Which of 14 films with (111) faces has an ionisation energy of 9.82 eV, within 0.20 eV? To answer this, HSE06@PBE calculations in GPAW were run for one candidate at a time. The crystal structures had been relaxed with r2SCAN before these calculations.

For reference, the candidates' band gaps from earlier calculations were as follows.

| candidate | crystal structure | film | band gap (eV) |
|---|---|---|---|
| Cs2PtI6(111) | Fm-3m | 6.5 Å | 1.809 |
| Si(111) | diamond | 15.7 Å, H-capped | 1.480 |
| Cs2ZrI6(111) | Fm-3m | 6.7 Å | 3.273 |
| K2Te(111) | antifluorite | 14.3 Å | 2.751 |
| CdF2(111) | fluorite | 6.2 Å | 5.314 |
| CaF2(111) | fluorite | 15.7 Å | 8.792 |
| Li2Se(111) | antifluorite | 17.4 Å | 3.990 |
| SrF2(111) | fluorite | 6.6 Å | 8.329 |
| Ca2Si(111) | antifluorite | 8.3 Å | 1.366 |
| Rb2PtI6(111) | Fm-3m | 19.3 Å | 1.276 |
| Cs2SnCl6(111) | Fm-3m | 17.9 Å | 4.138 |
| BaCl2(111) | fluorite | 4.2 Å | 6.353 |
| CaCl2(111) | fluorite | 11.5 Å | 6.478 |
| Rb2S(111) | antifluorite | 13.6 Å | 2.653 |

Among films with (111) faces, a larger band gap had mostly gone with a higher ionisation energy in earlier results. The search used this as a guide, within films with (111) faces only.

The first candidate was K2Te(111), with a calculated ionisation energy of 4.04 eV.

Below target, so the search moved to a larger band gap: CaF2(111) (8.792 eV) gave 9.86 eV.

This was the crystal sought, and the search for 9.82 eV ended after two runs.